### Selecting from crystals of space group Pm by bulk modulus

This record asks which of 10 crystals of space group Pm has a bulk modulus of 154.1 GPa, to within 4.0 GPa. The bulk modulus is calculated for one candidate at a time with MACE-MPA-0 in MACE. Values of volume per atom from earlier calculations are listed for every candidate below.

| candidate | volume per atom (Å³) |
|---|---|
| MnCo2Pd5 | 14.400 |
| PdPtRu2Si4 | 14.411 |
| Ni3MoSi2Ge2 | 13.649 |
| Cd2Sn2SeS3 | 23.694 |
| CoNi2AgGe4 | 14.808 |
| Hf2TiTaO8 | 11.034 |
| Mn2Rh2SbAs3 | 16.437 |
| YGaIn2N4 | 15.481 |
| CoNi5Ir2Si8 | 12.678 |
| MgHfFe2Re2 | 15.496 |

Among crystals of space group Pm, a larger volume per atom has mostly gone with a lower bulk modulus in earlier results. The search used this as a guide.

First candidate: YGaIn2N4, 107.1 GPa.

As the result falls short of the target, the next candidate has a smaller volume per atom. Hf2TiTaO8 (11.034 Å³) yields 151.6 GPa.

The search ends with this crystal, whose result is within the tolerance.